**Search over biaxial strain in the (001) plane for a target Fermi velocity in NbH (I4/mmm)**

This report covers a search for the biaxial strain in the (001) plane that gives NbH (I4/mmm) a Fermi velocity of 5.710 ×10⁵ m/s within 0.040 ×10⁵ m/s, based on PBEsol calculations in CP2K 2026.2. The search is confined to -1.5, -0.75, 0, +0.75 and +1.5 %, since runs are possible at these settings only.

The initial calculation is made at 0 % and returns 5.025 ×10⁵ m/s. The result lies below the target. A second run at +1.5 % is made to find the direction and yields 5.685 ×10⁵ m/s. This is within tolerance of the target, and the search ends.